The biaxial strain in the (0001) plane required for a given volume per atom of Si3Ge3N8 (R3)

The question considered here is at which biaxial strain in the (0001) plane the volume per atom of Si3Ge3N8 (R3) reaches 10.30 Å³, to within 0.03 Å³. It is answered by calculations with MACE-MPA-0+D3(BJ) in MACE 0.3.16. The available settings are restricted to -4.5, -3, -1.5 and 0 %, and no intermediate values can be computed.

The initial run is made at 0 %. It gives 10.53 Å³. The value obtained so far is too high. Since stretching a crystal usually gives it more volume, the next run is made at -3 %, which gives 10.09 Å³. A straight line through the last two runs reaches the target at about -1.6 %. The nearest available setting is -1.5 %, which gives 10.31 Å³. This value lies within the tolerance, so no further runs are needed.